Search among crystals that contain antimony for a crystal with a set transverse speed of sound

Among 16 crystals that contain antimony, a crystal with a transverse speed of sound of 2.25 km/s, within 0.09 km/s, is sought. Candidates are calculated one after the other with PBEsol in VASP 6.6.1. The table below lists the known mean atomic mass of each candidate.

| candidate | mean atomic mass (u) |
|---|---|
| Lu3YNi4Sb4 (P-43m) | 111 |
| Al3In3SbAs4P (Cm) | 73 |
| Al4SbAs3 (Amm2) | 57 |
| Ga3InSb3As (P3m1) | 96 |
| NaLi2Sb (Heusler) | 40 |
| Cd3Sb2 (Pn-3m) | 116 |
| AlB4Sb4N (R3m) | 57 |
| BaSrCa2Sb2O (Imm2) | 81 |
| MgAlSbTe (R3m) | 75 |
| Cs3BiSbBr9 (P3m1) | 103 |
| SrCd2Sb2 (P-3m1) | 111 |
| AlGa3Sb4 (R3m) | 90 |
| Al4Sb2AsP (Pm) | 57 |
| Al8SbAs7 (Pmm2) | 54 |
| Ba2AlSbO6 (Fm-3m) | 52 |
| RbCdSb (P4/nmm) | 107 |

In choosing candidates, use is made of earlier results for crystals that contain antimony, in which a lower transverse speed of sound was mostly found where the mean atomic mass was higher.

A first calculation was made for RbCdSb, giving 1.51 km/s. The value is too low. The search moves to a lower mean atomic mass. For AlGa3Sb4, with 90 u, the result is 2.42 km/s. A linear estimate from the last two results places the target near a mean atomic mass of 93 u. The closest remaining candidate is Ga3InSb3As, at 96 u, for which 2.19 km/s was obtained. The target of 2.25 km/s is met by this crystal, so the search is ended here.